**A survey of crystals of four elements in search of a wanted band gap**

The question here is which of 10 crystals of four elements has a band gap of 0.53 eV, within 0.07 eV. The band gap is calculated with GLLB-SC in GPAW, one candidate at a time. The geometries used here come from an earlier relaxation with rev-vdW-DF2. We already know the mean atomic mass of every candidate, as the table below shows.

```
candidate    structure  mean atomic mass (u)
PbBi2Sb2Te7       P3m1                   147
Ge8TeSe4S3          Pm                    70
SrPbAsI            R3m                   124
ZrSnSe2S2         P3m1                    72
GeSnBi4S8         C2/m                    92
MgZn2SnO4           Cm                    42
GeBiSb3Te7        P3m1                   128
Sc2GeSb2Se7      P-3m1                    80
GeBi3SbS7         P3m1                    87
Ge2BiSb3Se8         Cm                    97
```

In earlier results for crystals of four elements, the mean atomic mass and the band gap mostly move in opposite directions, those with a higher mean atomic mass having a smaller band gap. We follow this trend in choosing.

The first candidate is SrPbAsI, and its band gap comes out as 2.36 eV. Being above the target, this points to a higher mean atomic mass, so we try PbBi2Sb2Te7 at 147 u. It yields 0.52 eV. This crystal is the one we were looking for, found after two runs.